### Selection of a crystal with a required minimum optical phonon frequency from crystals that contain nitrogen

This entry records the search for a crystal, among 14 crystals that contain nitrogen, with a minimum optical phonon frequency of 157 cm⁻¹, within 6 cm⁻¹. The minimum optical phonon frequency is calculated with r2SCAN in the unnamed code, one candidate at a time.

The table below shows the bulk modulus of each candidate, as obtained in earlier calculations.

```
candidate   structure  bulk modulus (GPa)
HfTi2CN2       I4/mmm              269.43
La3YN           Pm-3m               52.78
Zr2HfCN2       I4/mmm              257.68
Sn3N4           I-43d               92.22
VWN2             Imm2              379.21
Sn3N4            P31c              126.24
Al5GaP3N3        P3m1              122.36
Hf2SN2       P6_3/mmc              179.81
LaY4N5           R-3m              159.50
VWN2            P-6m2              369.21
Zr2N2O         I4/mmm              157.18
In3AsPN          P3m1               73.77
Ge3N4           Fd-3m              247.21
AlGa3In2N6       P3m1              173.37
```

For crystals that contain nitrogen, previous results show a tendency for the minimum optical phonon frequency to be higher where the bulk modulus is higher. This is used to guide the search.

For the first candidate, AlGa3In2N6, the calculation yields 57 cm⁻¹. Too low. The search turns to VWN2 (P-6m2), whose bulk modulus of 369.21 GPa is higher, and finds 212 cm⁻¹. The straight line defined by the last two results meets the target at a bulk modulus of approximately 299.72 GPa. The next calculation is therefore for HfTi2CN2, whose bulk modulus of 269.43 GPa is the closest available, and it gives 188 cm⁻¹. With the value too high, Ge3N4 is chosen next for its lower bulk modulus of 247.21 GPa. The calculation returns 155 cm⁻¹. The deviation from the target is within the tolerance, which identifies this crystal as the one sought.